A survey of crystals of space group Cmcm for a chosen density

Which of 14 crystals of space group Cmcm has a density of 7.471 g/cm³, within 0.200 g/cm³? The density is determined for one candidate at a time with CP2K using PBE+D3(BJ). The following table records the mean atomic mass, already known for every candidate.

```
candidate	mean atomic mass (u)
MgAl2	26
SrSi	58
SrCuBiS3	76
LaTe3	130
GaSb	96
CaSi	34
SrCuBiSe3	100
AuO2	76
CuO2	32
SrCuBiO3	68
NaBCl4	29
CsSrCl3	65
Sr4BiSb	114
AgO2	47
```

Earlier results for crystals of space group Cmcm show that those with a higher mean atomic mass mostly have a higher density, and this trend guided the choice of candidates.

The first candidate is AuO2, whose density comes out as 9.123 g/cm³. Because the last value is too high, SrSi is chosen next for its lower mean atomic mass of 58 u, yielding 3.614 g/cm³. A straight line through the last two points indicates a mean atomic mass of about 71 u, and SrCuBiO3, whose mean atomic mass of 68 u is the nearest among the rest, returns 7.456 g/cm³. The crystal thus satisfies the requirement, and the search concluded after three runs.